Among 13 crystals that contain germanium, we look for one with a transverse speed of sound of 2.55 km/s, within 0.05 km/s, calculating each candidate separately with MACE-MPA-0 in MACE. The mean nearest-neighbour distance of each candidate is known from earlier calculations and is listed below.

```
candidate     structure  mean nearest-neighbour distance (Å)
ZrHfCo4SiGe3       Amm2                                 2.39
SiGe          NiAs type                                 2.64
CoNiSiGe           Pmmm                                 2.44
Ni6SiGe2          P-62m                                 2.37
HfTiCo4Ge4         Cmmm                                 2.42
TaSi3Ge2C2           Cm                                 2.05
Si3Ge2Sn3C4          Cm                                 2.08
AlCoGe             Imma                                 2.42
Ni2SiGe          P2_1/m                                 2.31
Si5Ge2Sn2C           Cm                                 2.25
Zr2Pt2SiGe3        Pmm2                                 2.65
NiPd2PtGe2        P-4m2                                 2.46
Ge3SnTe4           C2/m                                 3.02
```

The choice here is guided by earlier results for crystals that contain germanium: a larger mean nearest-neighbour distance mostly comes with a lower transverse speed of sound.

The search begins with NiPd2PtGe2. Its transverse speed of sound is 1.73 km/s. The value falls short of the target, so the next choice is TaSi3Ge2C2, whose mean nearest-neighbour distance is smaller at 2.05 Å. Its result is 2.68 km/s. A linear estimate from the last two results places the target near a mean nearest-neighbour distance of 2.11 Å. The closest remaining candidate is Si3Ge2Sn3C4 (2.08 Å), which yields 2.53 km/s. With this result, the search has found its crystal after three runs.